We look for a bulk modulus of 65 GPa, within 4 GPa, among 15 crystals of space group Amm2, calculating one candidate at a time with PBE in VASP.

From earlier calculations we already know the mean nearest-neighbour distance for each candidate:

```
candidate   mean nearest-neighbour distance (Å)
Mg2Zn2TeS3                                2.447
YbScSi2                                   2.655
Ga4SbP3                                   2.421
K4Ag2SbAs                                 3.050
In4SbAsP2                                 2.641
Ba2TiSnO6                                 2.145
Si3Ge4Pb                                  2.462
Al4AsP3                                   2.395
Mg5ZnAl2                                  2.966
Al4BiP3                                   2.433
Ba2HfTiO6                                 2.144
MgCd2HgSe4                                2.648
MgCd2HgTe4                                2.847
NaBSe2                                    2.196
Ca2ZnPt                                   2.823
```

Earlier results for crystals of space group Amm2 show that those with a larger mean nearest-neighbour distance mostly have a lower bulk modulus. We use this to guide the choice.

We start with In4SbAsP2. Its bulk modulus comes out as 49 GPa.

Since the value is too low, the next candidate has a smaller mean nearest-neighbour distance: Si3Ge4Pb with 2.462 Å, giving 55 GPa.

A linear estimate from the last two results points to a mean nearest-neighbour distance near 2.164 Å. The closest remaining candidate is Ba2TiSnO6, at 2.145 Å, which gives 122 GPa.

Draw a straight line through the last two results: it reaches the target at a mean nearest-neighbour distance of about 2.415 Å. Among those left, Ga4SbP3 with 2.421 Å is nearest. Its result is 64 GPa.

That is close enough to the target of 65 GPa, so this crystal is the answer.